The task is to pick out, from 12 crystals that contain tungsten, a crystal whose density is 12.638 g/cm³ within 0.300 g/cm³. Each candidate is calculated in turn with PBEsol, using GPAW 26.7.0.

The mean atomic mass of each candidate is already known and is listed below.

```
candidate	mean atomic mass (u)
WN (Cm)	99
W2MoO9 (P-3m1)	51
V4WCN4 (P3m1)	46
RuW3Mo2 (Amm2)	141
WMo2C3 (Cm)	69
MnW (P4/mmm)	119
TaWC2 (P-6)	97
W4Si5Ge3 (Cm)	91
WMoSi3Ge (Amm2)	73
WMoSi2 (P-3m1)	84
NbIr6W (P-6m2)	179
WMo3 (P2/m)	118
```

What helps here is that, for crystals that contain tungsten, earlier results show a higher mean atomic mass mostly going with a higher density. I picked candidates on that basis.

I started with RuW3Mo2, which gave 15.314 g/cm³. The result lies above the target. The next candidate was WMo3, with a lower mean atomic mass of 118 u, and it gave 12.709 g/cm³. That matches the target of 12.638 g/cm³ within the tolerance, so this is the crystal I was looking for. It took two runs to find it.